### Target lattice parameter a of GaIn3Te2Se2 (F222) and the corresponding pressure

For GaIn3Te2Se2 (F222), the pressure that brings the lattice parameter a to 6.886 Å within 0.008 Å was sought through calculations with PET-OMat-S in UPET. Only the values 0, 1.5, 3 and 4.5 GPa can be sampled in the calculations.

Initially, a value of 6.926 Å was obtained at 3 GPa. The result up to this point was too high. This, together with the fact that pressure usually shortens the lattice parameters, led to 4.5 GPa being calculated next, and 6.890 Å was obtained. The target of 6.886 Å was thus met within the tolerance, and no further runs were made.